Searching single layers that contain bromine for one with the wanted density of states near the Fermi level

Here is the search for a density of states near the Fermi level of 0.27 states/eV per atom, within 0.04 states/eV per atom, among 9 single layers that contain bromine. The density of states near the Fermi level was calculated for one candidate at a time, with PBE in SIESTA 5.4.2.

Here are the mean nearest-neighbour distances of the candidates, as known from previous calculations:

| candidate | mean nearest-neighbour distance (Å) |
|---|---|
| LaCBr | 2.31 |
| CoPd5Br2 | 2.70 |
| La2C2IBr | 2.35 |
| FeBr2 | 2.63 |
| FeBrCl | 2.53 |
| NiSBr | 2.32 |
| CuBrCl | 2.51 |
| YCBr | 2.19 |
| PdBr2 | 2.67 |

I chose candidates with one trend in mind: in earlier results for single layers that contain bromine, those with a larger mean nearest-neighbour distance tend to have a higher density of states near the Fermi level. The search began with FeBr2, giving 0.99 states/eV per atom. That is too high, so the next candidate had a smaller mean nearest-neighbour distance: CuBrCl, at 2.51 Å. It gave 1.19 states/eV per atom. The value for CuBrCl moved away from the target rather than towards it, a sign that the mean nearest-neighbour distance alone doesn't decide things. With the result too high, I turned to YCBr, which has a smaller mean nearest-neighbour distance (2.19 Å), and obtained 0.28 states/eV per atom. This crystal fits the target, so no further candidates needed checking.